Adjusting strain along [010] under uniaxial stress to reach a target volume per atom for SiS2 (P2_1/c)

The aim is to find the strain along [010] under uniaxial stress at which the volume per atom of SiS2 (P2_1/c) reaches 23.01 Å³, within 0.01 Å³. This is determined with r2SCAN+D3(BJ) calculations in the unnamed code. Runs are available at 0, +0.8, +1.6 and +2.4 % and at no intermediate or further settings.

Starting at 0 %, the calculated value is 22.82 Å³. Because stretching a crystal usually gives it more volume, a value that is too low indicates which side to search. The next setting was +1.6 %, and the result was 22.94 Å³. The straight line through the two most recent results crosses the target at about +2.53 %. At +2.4 %, the nearest setting available, the result is 23.01 Å³. With 23.01 Å³ at +2.4 %, the target is met after three runs.

For reference, the runs described above are collected in the table below in the order in which they were made.

```
strain (%)  volume per atom (Å³)
0                          22.82
1.6                        22.94
2.4                        23.01
```